The aim was to find the share of P replaced by As at which the volume per atom of Cs2SiP2 (Ibam) reached 32.81 Å³, within 0.10 Å³. This was determined by calculations with PBEsol in GPAW. No settings other than 0, 25, 50, 75 and 100 % could be used for the runs.

The initial setting was 50 %, for which 33.53 Å³ was obtained. The value was above the target. To establish the direction of change, a second run was made at 75 %, and it gave 34.18 Å³.

A linear estimate put the target at approximately 22 %. The closest setting that could be used was 25 %, where the result was 32.80 Å³. The value was within the tolerance, so the search concluded after three runs.